Adjusting biaxial strain in the (100) plane to reach a set minimum optical phonon frequency for HfSn3O8 (Cmmm)

This report covers a search for the biaxial strain in the (100) plane that gives HfSn3O8 (Cmmm) a minimum optical phonon frequency of 88 cm⁻¹ within 1 cm⁻¹, based on PBEsol calculations in VASP. No settings other than -2.25, -1.5, -0.75 and 0 % can be run.

Starting at 0 %, the result is 97 cm⁻¹. With -0.75 %, the next run gives 95 cm⁻¹. This follows from the first run, which used the outermost setting and returned a value that was too high, so only one side of the range was left to search. The value moved toward the target without reaching it. A run further on, at -1.5 %, yields 88 cm⁻¹. The search ends here, since the result is close enough to the target. Total: three runs.